We look for the pressure that brings the density of BiP (zinc blende) to 5.87 g/cm³, allowing a deviation of 0.06 g/cm³. Each run uses r2SCAN in the unnamed plane-wave code. The available settings are -2, -1, 0, 4.5, 9, 15, 22.5 and 30 GPa, and no other values can be run.

At -1 GPa, the first calculation gives 5.76 g/cm³. It is known that pressure raises the density. Since the value so far is too low, this points the search toward 9 GPa, and that setting gives 6.83 g/cm³. A linear estimate based on the last two runs gives about 0.0 GPa. Running at the nearest setting, 0 GPa, yields 5.90 g/cm³. Since this value lies within the tolerance, no further run is needed.

To close, the runs are gathered in one table, kept in the order in which they were made.

| pressure (GPa) | density (g/cm³) |
|---|---|
| -1 | 5.76 |
| 9 | 6.83 |
| 0 | 5.90 |